Our aim is to find the pressure at which P (R-3m) has a band gap of 3.223 eV, within 0.300 eV. To this end we carry out a series of TASK calculations in GPAW 26.7.0. The crystal structures used here had been relaxed beforehand with HSE06+D3. In answering this, we are restricted to the settings at which a run can be made, namely 0, 2, 4 and 6 GPa.

We begin at 6 GPa, where the calculation yields 0.560 eV. A value that is too low at an end of the range tells us which way to go, since settings exist on one side only. The next step is 4 GPa, and this run gives 1.308 eV. A linear estimate from the last two runs places the target near -1.1 GPa. The nearest setting we can use is 0 GPa, and there the calculation gives 3.760 eV. Because the target sits between the results at 0 GPa and 4 GPa, we next try 2 GPa, between those settings, and find 2.237 eV. The target of 3.223 eV falls between the results for 0 GPa and 2 GPa, two adjacent settings, and neither is close enough to count. We therefore report the closer one, 0 GPa, with 3.760 eV, and note that a linear estimate puts the target at about 0.7 GPa.